For GaAlSb2 (P-4m2), the biaxial strain in the (001) plane is sought at which its density comes to 4.743 g/cm³, within 0.009 g/cm³, by means of r2SCAN calculations performed with GPAW. Calculations are available only at -1.2, 0, +1.2 and +2.4 %, so the answer can be given only in terms of these settings.

Starting at 0 %, the first run returns 4.862 g/cm³.

The value obtained so far is too high, and since stretching a crystal usually lowers its density, the next run was placed at +2.4 %, which gave 4.742 g/cm³. This falls within the tolerance around the target of 4.743 g/cm³, so the search closes after two runs.